Among 11 crystals that contain tantalum, the aim is a density of 7.6 g/cm³ (tolerance 0.3 g/cm³). Candidates are calculated one by one using PET-MAD-S 1.6 in UPET.

The table lists each candidate with its known mean atomic mass.

```
candidate           mean atomic mass (u)
TiTaAlRh (P4mm)                    89.68
ZrTa3Si4 (Pm)                      93.30
TaMoCN (P3m1)                      75.73
Ti3TaZn2Si2 (Cmcm)                 63.94
TaGe (I4_1md)                     126.79
TaAl6W (P4/mmm)                    65.84
Ta2GeSe (Imm2)                    128.38
Ta4CN2 (I4/mmm)                   109.12
TaAsO (P2_1/c)                     90.62
HfTaZnPt (P4mm)                   154.97
Ta3WC4 (C2/m)                      96.84
```

Among crystals that contain tantalum, previous calculations indicate that those with a higher mean atomic mass tend to have a higher density. The search uses this trend.

Starting with Ta3WC4, we obtain a density of 14.8 g/cm³. This is too high, so a crystal with a lower mean atomic mass follows: Ti3TaZn2Si2, with 63.94 u. It gives 7.1 g/cm³. A linear estimate from the last two results places the target near a mean atomic mass of 66.08 u. The closest remaining candidate, TaAl6W at 65.84 u, yields 7.2 g/cm³. Since the value lies below the target, we choose TaMoCN, a crystal with a higher mean atomic mass (75.73 u). It returns 11.5 g/cm³. No remaining candidate has a mean atomic mass in the expected range of 65.84 u to 75.73 u, a range that follows from the results and the search rule together. The search therefore stops after four runs. The closest result is 7.2 g/cm³, for TaAl6W.